Our goal is an effective hole mass of 0.346 mₑ, within 0.030 mₑ, among 10 crystals that contain antimony. We run PBE+D3(BJ) in CP2K on one candidate at a time.

Earlier calculations give the minimum direct gap for each of the candidates, as listed below.

| candidate | structure | minimum direct gap (eV) |
|---|---|---|
| Na3Sb | P6_3/mmc | 0.4 |
| AlB5Sb3N3 | C2 | 0.9 |
| Sb2O3 | P-3m1 | 0.7 |
| AlBSbAs | R3m | 1.3 |
| Ca4SbPO | I4mm | 1.3 |
| Al4SbP3 | P-43m | 0.5 |
| Al2SbAs | R3m | 0.5 |
| Al5Sb3AsP | R3m | 0.4 |
| TlSbO2 | P4mm | 1.6 |
| Al4SbAs2P | Cm | 1.0 |

The choice is guided by what earlier results show for crystals that contain antimony: where the minimum direct gap is larger, the effective hole mass is mostly larger as well. Our first candidate, Al4SbP3, gives an effective hole mass of 0.288 mₑ. To bring the result up, we choose AlB5Sb3N3, whose minimum direct gap of 0.9 eV is larger. Its result is 0.335 mₑ. This is the one we were looking for, found after two runs.